At which biaxial strain in the (0001) plane does Mn2TeSe (P-6m2) attain a density of 6.10 g/cm³, within 0.02 g/cm³? PET-OMat-S calculations in UPET address this. Within this study, simulations are restricted to -2.4, -1.2, 0, +1.2 and +2.4 %.

Starting from 0 %, the result is 6.19 g/cm³. At this stage the result is too high. It is known that stretching a crystal usually lowers its density. The search therefore moves to +1.2 %, which yields 6.10 g/cm³. Since this matches the target of 6.10 g/cm³ within the tolerance, no further runs are needed.